AlBiO3 (R3m): minimum direct gap against biaxial strain in the (0001) plane

AlBiO3 (R3m): vary biaxial strain in the (0001) plane until the minimum direct gap is 3.065 eV (tolerance 0.005 eV). Calculated with vdW-DF using SIESTA. Geometry from a prior relaxation with PBE. Runs are available only at -3, -2, -1 and 0 %.

Start at 0 %. Result: 3.129 eV. Result of the first run is above the target. That run already sat at the limit of the range, so the search can only move one way. −1 % gives 3.098 eV. From a linear fit to the last two runs, target near −2.1 %. Closest setting −2 % gives 3.063 eV. That meets the tolerance. No further runs needed.